The biaxial strain in the (010) plane is sought at which YTaO4 (P2_1) has a band gap of 3.008 eV, to within 0.007 eV. The band gap is calculated with PBEsol using SIESTA. The crystal structures had been relaxed beforehand with PBE. Runs can be performed at -1, -0.5, 0, +0.5 and +1 %, and at no other setting.

Starting at 0 %, the calculation returns 3.028 eV. Being too high, and with the direction not yet known from one run, the result calls for a second run at −0.5 %. This gives 2.995 eV. The search ends without a match. The settings −0.5 % and 0 % are adjacent, and their results bracket the target of 3.008 eV, yet both fall outside the tolerance. The closest result, 2.995 eV, belongs to −0.5 %. A straight line between the two results meets the target at approximately −0.30 %.